We looked among 10 crystals of 5 elements for one whose band gap came to 2.0 eV, within 0.1 eV, calculating one candidate after another with PBE in CP2K. The atomic positions and cells came from an earlier relaxation with PBEsol.

Before the search, the mean atomic mass was on hand for all candidates:

| candidate | structure | mean atomic mass (u) |
|---|---|---|
| Ba3VGa3Si2O14 | P321 | 41 |
| Sc2AlGaCd2O8 | Pm | 39 |
| ZrHfTiVO8 | Pm | 41 |
| Cu4BiAs2PS4 | Pm | 64 |
| YSc2AlGaN5 | Cm | 35 |
| ZrHfCo3NiSi4 | P2 | 62 |
| Mg2ZnCdW4O16 | C2 | 51 |
| NiPd3Ir4Si5Ge3 | Pm | 94 |
| PtSn3Te2Se3S3 | Pm | 95 |
| Y4TaNb2SbO16 | C2 | 46 |

For crystals of 5 elements, earlier results suggested that a higher mean atomic mass usually meant a smaller band gap, so the search followed that lead.

First came ZrHfCo3NiSi4, and its band gap turned out to be 0.0 eV. Too low, and the search moved to a lower mean atomic mass, choosing Sc2AlGaCd2O8 (39 u), which gave 2.1 eV. This crystal met the target, and the search ended there.